This page records a search among 13 sheets that contain sulfur for an electron affinity of 4.07 eV (tolerance 0.09 eV). Each candidate was calculated individually with r2SCAN as implemented in VASP. The crystal structures used here had previously been relaxed with r2SCAN+D3(BJ). For each candidate, the band gap has already been calculated. These values are collected below.

<table>
<tr><th>candidate</th><th>form</th><th>band gap (eV)</th></tr>
<tr><td>WMoSe2S2</td><td>single layer</td><td>1.6</td></tr>
<tr><td>ZrS2</td><td>2 layers</td><td>1.5</td></tr>
<tr><td>Pt2Se3S</td><td>2 layers</td><td>0.7</td></tr>
<tr><td>Ga2SeS</td><td>single layer</td><td>2.7</td></tr>
<tr><td>Mo2TeSe2S</td><td>2 layers</td><td>1.3</td></tr>
<tr><td>HfTiSe2S2</td><td>single layer</td><td>0.2</td></tr>
<tr><td>TiSn2S6</td><td>single layer</td><td>0.9</td></tr>
<tr><td>Bi2Te2S</td><td>single layer</td><td>1.2</td></tr>
<tr><td>ZrSnS4</td><td>2 layers</td><td>0.6</td></tr>
<tr><td>Ga2NiS4</td><td>single layer</td><td>1.2</td></tr>
<tr><td>WS3</td><td>2 layers</td><td>1.2</td></tr>
<tr><td>ZrHf2Se2S4</td><td>2 layers</td><td>1.2</td></tr>
<tr><td>Hf3SeS5</td><td>3 layers</td><td>1.4</td></tr>
</table>

Among sheets that contain sulfur, a larger band gap has in earlier results mostly gone together with a smaller electron affinity, and the search makes use of this. The search begins with HfTiSe2S2, which gives 5.59 eV. The next candidate is Mo2TeSe2S, selected for its larger band gap of 1.3 eV, since the previous value was too high. Its result is 4.13 eV. The result for Mo2TeSe2S, 4.13 eV, lies within the tolerance, which ends the search after two runs.